For HfGeO3 (Amm2), the pressure is adjusted until the volume per atom comes to 13.322 Å³, within 0.040 Å³. The volume per atom is calculated with PET-OMAD-S in UPET. Runs are available only at 0, 3, 6 and 9 GPa.

The first run, at 0 GPa, gives 13.641 Å³. So far the result is too high. Because pressure lowers the volume per atom, the search moved to 6 GPa. That run gave 13.067 Å³. From a straight line through the last two runs, the target lies at about 3.3 GPa. At 3 GPa, the nearest setting, the result is 13.337 Å³. The target of 13.322 Å³ is reached within the tolerance. The search ends here after three runs.